# Dependence of the volume per atom of LaGa2Ni (Cmmm) on strain along [010] under uniaxial stress

Calculations with PET-OMat-S in UPET are used to find the strain along [010] under uniaxial stress at which LaGa2Ni (Cmmm) has a volume per atom of 20.030 Å³, within 0.010 Å³. Calculations can be carried out at 0, +1.2, +2.4 and +3.6 % and at no other settings.

At +3.6 %, a value of 20.277 Å³ is obtained in the first run. Because stretching a crystal usually gives it more volume, and the value so far is too high, the search was moved to +1.2 %. A value of 20.116 Å³ was found. A straight-line estimate through the last two points gives about −0.1 %. The nearest available setting is 0 %, and it yields 20.034 Å³. The result is close enough to 20.030 Å³, so the search is ended. In total, three runs were made.